Finding the pressure at which NiPd2PtSi4 (Pm) reaches a target volume per atom

To find the pressure that brings the volume per atom of NiPd2PtSi4 (Pm) to 14.16 Å³ (tolerance 0.03 Å³), we ran a series of PBE calculations in SIESTA. Within this study, runs can be made at 0, 1.5, 3, 4.5 and 6 GPa and at no other setting.

Starting from 0 GPa, we obtain 14.57 Å³.

At this stage the result was too high. It is known that pressure lowers the volume per atom, so 3 GPa was chosen next, giving 14.30 Å³.

The linear estimate from the last two runs is about 4.6 GPa. Choosing the nearest setting, 4.5 GPa, gives 14.18 Å³.

The result agrees with the target of 14.16 Å³ within the tolerance, so the search stopped here.